### Finding the pressure that gives Mn3FeGe4 (R3) a target mean nearest-neighbour distance

I want the pressure at which the mean nearest-neighbour distance of Mn3FeGe4 (R3) reaches 2.3645 Å, within 0.0020 Å. I calculate it with MACE-MPA-0 in MACE. My choice is limited to 0, 2, 4 and 6 GPa.

At 0 GPa the result is 2.3981 Å. I need to correct a value that is too high. Given that pressure usually brings the atoms closer together, the setting to try is 4 GPa. It yields 2.3747 Å. From a straight line through the last two runs: about 5.7 GPa. Next run at 6 GPa, the closest I can use. Result: 2.3652 Å. That meets the target of 2.3645 Å, and I end the search.